### Finding a target Young's modulus among crystals of space group Cm that contain carbon

Goal: which of 12 crystals of space group Cm that contain carbon has a Young's modulus of 138.3 GPa, within 5.0 GPa? Young's modulus calculated one candidate at a time, with PET-OMAD-S in UPET.

Volume per atom of the candidates, from earlier calculations:

```
candidate    volume per atom (Å³)
Si4GeSnC4                    13.0
SiGe5C4                      13.4
HfTiCN                       10.8
Si2GeSnPbC3                  15.8
Si10GeC                      18.4
Si5Ge5PbC                    20.5
Hf2TaVC2                     14.0
TaW3CN3                      12.2
HfTa6NbC4                    13.9
Ta4Nb2AsPC4                  14.0
Si7GeC2                      15.7
Si3GeSnC3                    13.8
```

We pick using a trend seen before in crystals of space group Cm that contain carbon. Those with a larger volume per atom mostly have a lower Young's modulus. The trend is not assumed beyond crystals of space group Cm that contain carbon.

First calculation, Si5Ge5PbC: 108.7 GPa. Too low a result points to a smaller volume per atom, and Si2GeSnPbC3, at 15.8 Å³, is calculated next, yielding 162.4 GPa. Linear estimate for volume per atom: 17.9 Å³. Si10GeC is closest among those left, with 18.4 Å³. Value 140.4 GPa. That matches the target of 138.3 GPa. This is the crystal we looked for.